We are looking among 14 crystals of space group P3m1 for one with a density of states near the Fermi level of 0.32 states/eV per atom, give or take 0.01 states/eV per atom. Each candidate is calculated separately with vdW-DF-cx in SIESTA. Structure relaxation was done first, with rev-vdW-DF2, and the values here build on those structures. Here is the mean atomic mass of every candidate, which we know beforehand.

```
candidate,mean atomic mass (u)
AuBIN,87.17
Ti2SeS3,45.15
ZrSi4Ge2C3,38.49
W2SeS3,90.47
Si4Ge2SnC3,41.23
NbMoTe2Se2,100.33
TiMoTe3Se,100.93
TaSi4Ge2C3,47.46
MoSnTe4,120.84
VWTe3Se,116.09
TiMoTe2Se2,92.83
WSnTe4,135.49
NbSnSe2S2,72.28
ZrWTe3Se,122.81
```

Earlier results for crystals of space group P3m1 show that those with a higher mean atomic mass mostly have a higher density of states near the Fermi level. We use this to choose the next candidate. The first candidate is TiMoTe2Se2, and its density of states near the Fermi level comes out as 0.36 states/eV per atom. That is too high, so the next pick has a lower mean atomic mass: AuBIN, at 87.17 u. It gives 0.26 states/eV per atom. The result falls short, so we pick W2SeS3, whose mean atomic mass is higher at 90.47 u. We get 0.32 states/eV per atom. With 0.32 states/eV per atom, W2SeS3 is within range of 0.32 states/eV per atom. That took three runs.